# Search over strain along [010] under uniaxial stress for a target transverse strain in In2SbCl (Pmn2_1)

We search for the strain along [010] under uniaxial stress at which the transverse strain of In2SbCl (Pmn2_1) reaches 0.235 % within 0.050 %, using PBEsol calculations in VASP. The available settings are limited to -2, -1, +1 and +2 %.

A first run at +2 % gives a value of −0.504 %. We know that a crystal that is stretched in one direction usually shrinks across it. As the present value is too low, the search continues with +1 % and obtains −0.257 %. From a straight line through the two most recent runs, the target lies at roughly −1.0 %. At −1 %, the closest available setting, we find 0.268 %. This value is within the tolerance, which ends the search.